This memo tracks a search on ZrC (rock salt). The pressure is varied until the change in volume per atom is −6.4 % within 0.2 %. All runs use PET-OMAD-S in UPET. Results can be obtained only for 4, 8, 12 and 16 GPa.

At 12 GPa, the first calculation gives −5.1 %. Above target. We try 16 GPa to learn which way to move. It gives −6.5 %. The target was −6.4 %. This result is within the tolerance, so the search stops.